### Solving for biaxial strain in the (001) plane at a prescribed volume per atom of ZrTiSi2Ge2 (P2)

Target: a volume per atom of 16.273 Å³ within 0.020 Å³ for ZrTiSi2Ge2 (P2). Variable: biaxial strain in the (001) plane. Calculations: MACE-MPA-0, MACE. Only the settings -1, -0.5, 0, +0.5 and +1 % are available for calculation.

First result, at −1 %, is 15.898 Å³. The value so far is too low. Since stretching a crystal usually gives it more volume, the next setting is 0 %, on the side this indicates. It gives 16.141 Å³.

The last two runs, joined by a straight line, put the target near +0.54 %. Run at +0.5 %, the closest available: 16.263 Å³. The target is 16.273 Å³, and this result is within the tolerance. Total: three runs.

The following table gives every run above, in chronological order.

| strain (%) | volume per atom (Å³) |
|---|---|
| −1 | 15.898 |
| 0 | 16.141 |
| 0.5 | 16.263 |